This search targets an effective hole mass of 2.0 mₑ (within 0.1 mₑ) among 12 crystals that contain lutetium. I calculate candidates one by one with PBEsol in VASP.

Earlier calculations give the minimum direct gap for each candidate, as summarised below.

| candidate | minimum direct gap (eV) |
|---|---|
| LuNiP (half-Heusler) | 1.2 |
| K2LuCuI6 (Fm-3m) | 1.7 |
| La2LuAlO6 (C2/m) | 3.9 |
| LuScIn2N4 (P2/m) | 2.0 |
| LuSc5Ta2O14 (C2) | 3.4 |
| LuZnAgP2 (P3m1) | 0.8 |
| LuVO4 (I4_1/a) | 2.5 |
| LaLuTa2O8 (C2) | 4.0 |
| K2LuAuI6 (Fm-3m) | 1.3 |
| LuTaO4 (Pc) | 3.5 |
| LuScTa2O8 (I-4m2) | 4.0 |
| KLuS2 (R-3m) | 3.0 |

Earlier results for crystals that contain lutetium show that those with a larger minimum direct gap mostly have a larger effective hole mass. I use this trend to guide the choice of the next candidate.

I start with LuScIn2N4, whose effective hole mass comes out as 0.4 mₑ. Too low. A crystal with a larger minimum direct gap comes next, namely LaLuTa2O8 at 4.0 eV, which gives 2.0 mₑ. This crystal is the one sought, as its value is close enough to 2.0 mₑ to meet the tolerance.